Target: transverse strain of BaTiO3 (P6_3/mmc) at 0.474 % ± 0.050 %. Variable: strain along [0001] under uniaxial stress. Method SevenNet-0+D3(BJ), program SevenNet 0.13.0. Runs are available only at -2, -1, +1 and +2 %.

Initial setting -1 %, result 0.241 %.
The result is too low, and a crystal that is stretched in one direction usually shrinks across it. That points to -2 %, which was run next and gives 0.494 %.
That meets the tolerance. No further runs needed.
Interpolation between the bracketing runs gives about -1.92 % for 0.474 %.